This exercise finds the strain along [0001] under uniaxial stress giving CaBe2As2 (P-3m1) a mean nearest-neighbour distance of 2.440 Å, within 0.001 Å. All runs are r2SCAN calculations in GPAW. The calculations can be set up for the following settings and no others: -2, -1, 0, +1 and +2 %.

A first run at 0 % returns 2.453 Å. It is known that stretching a crystal usually moves its atoms apart. The value so far is too high, so the next run uses -1 %, with a result of 2.440 Å. This falls within the tolerance. The search is complete after two runs.